This part of the data set looks for a crystal among 9 crystals that contain sulfur whose maximum zone-centre phonon frequency without LO shift is 298.18 cm⁻¹, to within 2.00 cm⁻¹. Candidates are calculated one after the other with PET-OMat-S in UPET 0.3.1.

The table below shows the mean nearest-neighbour distance of every candidate, as known from earlier calculations.

```
candidate,structure,mean nearest-neighbour distance (Å)
Hg2Pb2SeS3,P3m1,2.71
Mn2TeS,Cm,2.52
Cu5Se2S3,R3m,2.27
Zn3Cd2Te2S3,R3m,2.52
MnCu3Se2S2,Cmm2,2.27
Sn4Se3S5,Cm,2.64
Zn6Te2Se3S,P3m1,2.49
Cd6Te3Se2S,P3m1,2.72
GaAuTeS,Pm,2.49
```

Since earlier results for crystals that contain sulfur show that those with a larger mean nearest-neighbour distance mostly have a lower maximum zone-centre phonon frequency without LO shift, the mean nearest-neighbour distance served as a guide in choosing the next candidate.

The search starts with Hg2Pb2SeS3, whose maximum zone-centre phonon frequency without LO shift comes out at 245.44 cm⁻¹.

To bring the value up, the search turns to Zn6Te2Se3S, which has a smaller mean nearest-neighbour distance of 2.49 Å. Its result is 297.46 cm⁻¹.

This crystal is therefore the one the search was looking for, found after two runs.